Here we look for the biaxial strain in the (001) plane at which the density of NiSi (Pnma) equals 5.921 g/cm³, within 0.009 g/cm³, based on r2SCAN calculations in the unnamed code. Runs are available only at the following settings: 0, +1, +2 and +3 %.

Starting at 0 %, the calculation gives 6.053 g/cm³.

At this point the value is too high. We know that stretching a crystal usually lowers its density. Following that, the next choice is +2 %, and the result is 5.922 g/cm³. This is close enough to 5.921 g/cm³, so no further runs are needed.